We want to find the strain along [001] under uniaxial stress that brings the band gap of MoO3 (P2_1/m) to 1.883 eV, with a tolerance of 0.004 eV, using rVV10 calculations in the unnamed code. Only the settings -1.5, -0.75, 0, +0.75 and +1.5 % are open to calculation, so the search proceeds over this list alone.

Our first run is made at 0 %, and it gives 1.859 eV. Because the value is too low and one point fixes no direction, we take a second point at -1.5 %, where we find 1.899 eV. Drawing a straight line through the last two results, we expect the target near -0.90 %. We therefore run at -0.75 %, the closest setting available, and obtain 1.882 eV. This is within the tolerance of the target, so the search ends here.